We want to find, among 9 crystals that contain nitrogen, one with a Young's modulus of 379.1 GPa give or take 10.0 GPa. Each candidate is calculated in turn using UPET 0.3.1 with PET-OMAD-S+D3(BJ). From earlier calculations, the formation energy of every candidate is already known:

\begin{tabular}{lrr}
\hline
candidate & structure & formation energy (eV/atom) \\
\hline
Zn3GaBN4 & Cc & -0.1893 \\
Hf3Ge3N8 & P-6 & -0.8431 \\
Al4B3As6N & R3m & -0.0938 \\
YInN2 & I4\_1/amd & -0.9734 \\
Sc2Al3GaN6 & Amm2 & -1.4402 \\
YSc4N5 & Immm & -2.1510 \\
Sc2Al3InN6 & P-3m1 & -1.4009 \\
YSc2AlN4 & Cmmm & -1.8710 \\
YScAl2N4 & P-42m & -1.4722 \\
\hline
\end{tabular}

Among crystals that contain nitrogen, a higher formation energy has mostly gone with a lower Young's modulus in earlier results, and the search uses this to choose candidates.

Our first calculation is for Al4B3As6N, with a result of 110.6 GPa. That is too low, so we move to a crystal with a lower formation energy: Sc2Al3InN6, at −1.4009 eV/atom. It gives 380.8 GPa. That matches 379.1 GPa within the tolerance, so this crystal is the one, found after two runs.